Which of these 8 crystals of space group Pbam has an effective hole mass of 2.4 mₑ, within 0.1 mₑ? The effective hole mass is calculated for one candidate at a time with PBEsol in Quantum ESPRESSO 7.5. For reference, the table below gives the minimum direct gap of the candidates, taken from earlier calculations.

```
candidate	minimum direct gap (eV)
Cs2HgSe2	1.9
Sr2PbO4	1.7
RbTe	1.0
Ba2PbO4	1.6
BaTa2O6	3.5
Ta2O5	3.0
Zn2SiO4	2.3
Nb2Pd3S8	0.7
```

We can use a trend seen before in crystals of space group Pbam: a larger minimum direct gap mostly comes with a larger effective hole mass. It points to the next candidate. We start with Ba2PbO4 and get 1.7 mₑ. The result is too low. We move to Cs2HgSe2, whose minimum direct gap is larger at 1.9 eV, and get 2.8 mₑ. The linear estimate is a minimum direct gap of about 1.8 eV. Sr2PbO4, whose minimum direct gap is 1.7 eV, comes nearest and gives 2.4 mₑ. This is the one. No further candidates are needed.